The aim of this search is an electron affinity of 3.2 eV within 0.1 eV among 12 films that contain sulfur. The electron affinity of each candidate was calculated individually with r2SCAN+rVV10 in VASP. The structures used here are those obtained from an earlier relaxation with PBEsol.

For reference, the candidates and their band gap, known from earlier calculations, are:

| candidate | crystal structure | film | band gap (eV) |
|---|---|---|---|
| CdHgS2(11-20) | P3m1 | 8.3 Å | 1.690 |
| BaCaSn2S4(010) | – | 12 Å, Ca at the surface | 2.094 |
| Li2Ga2TeS3(11-20) | – | 8 Å, Te at the surface | 2.086 |
| GeSnTeS(11-20) | R3m | 8.3 Å | 0.805 |
| In2TeS(100) | Pmn2_1 | 6.3 Å | 0.359 |
| MgZn4S5(100) | I-4 | 8.6 Å | 2.133 |
| Sc2S3(010) | C2/m | 5.5 Å | 1.813 |
| Pb4Se3S(110) | P4/mmm | 9.1 Å | 0.927 |
| Mg4CdS5(100) | I-4m2 | 6.0 Å | 3.084 |
| BaSnS2(010) | – | 12 Å, Ba at the surface | 2.107 |
| Ge2SnSe2S(11-20) | P3m1 | 5.9 Å | 0.543 |
| AgBiS2(11-20) | R-3m | 8.0 Å | 1.007 |

I picked the next candidate using a trend seen in earlier results for films that contain sulfur, where those with a larger band gap mostly have a smaller electron affinity. The electron affinity of Ge2SnSe2S(11-20), the first candidate, is 4.1 eV. Because this is too high, I picked CdHgS2(11-20) next, with a larger band gap (1.690 eV). The calculation yields 4.5 eV. This does not follow the rule of thumb: CdHgS2(11-20) lies further from the target. The band gap alone therefore does not decide the result, and I continued. To bring the result down, I turned to Mg4CdS5(100), which has a larger band gap of 3.084 eV. Its result is 3.2 eV. The search therefore ends here, with this crystal as the one sought.